The biaxial strain in its plane that brings the minimum direct gap of Al2BN3 (single layer) to 3.22 eV ± 0.01 eV is sought, using PBE in GPAW. Permitted settings for the runs are -2, -1, 0, +1 and +2 %. Intermediate values are not available.

The search begins at +2 %, with a result of 3.07 eV.

The opening run at the end of the available range fell short of the target. With one side excluded, +1 % is tried next. It gives 3.15 eV.

The last two runs, joined by a straight line, meet the target at roughly +0.1 %. The next run is at 0 %: 3.22 eV.

The result lies within the tolerance, and no further runs are needed.